## Which of the crystals with the rock-salt structure meets the minimum direct gap requirement

The goal is a minimum direct gap of 5.8 eV, within 0.2 eV, and the candidates are 9 crystals with the rock-salt structure. Calculations with r2SCAN+rVV10 in the unnamed code are done for one candidate at a time. From earlier calculations, the mean nearest-neighbour distance is already known for each candidate. The values are as follows.

```
candidate	mean nearest-neighbour distance (Å)
PbSe	3.07
PbTe	3.25
TlF	2.76
ScN	2.24
MgO	2.10
BN	1.75
PbS	2.97
InF	2.72
CsF	2.97
```

For crystals with the rock-salt structure, earlier results indicate that the minimum direct gap is mostly smaller where the mean nearest-neighbour distance is larger. The choice of candidates follows this trend. The search begins with ScN. Its minimum direct gap is 1.3 eV. Since the value is too low, the next choice is BN, with a smaller mean nearest-neighbour distance of 1.75 Å. The result is 6.5 eV. This is too high, so the next candidate has a larger mean nearest-neighbour distance: MgO, whose mean nearest-neighbour distance is 2.10 Å. It gives 5.7 eV. With this result, the search for a crystal near 5.8 eV is complete.